The question is which pressure gives SiHCl2 (P2_1/c) a band gap of 7.086 eV, allowing a deviation of 0.040 eV. I answer it with GPAW, at the GLLB-SC level. Before these calculations I relaxed the crystal structures with a different method, r2SCAN+rVV10. The available settings are limited to 0, 2, 4 and 6 GPa. No other settings can be run.

At 0 GPa the result is 7.380 eV. The first run used a setting at one end of the available range, and its result was too high. Only the settings on one side of it are left, so I run 2 GPa next. It gives 7.090 eV. This result lies close enough to 7.086 eV, and the search ends after two runs.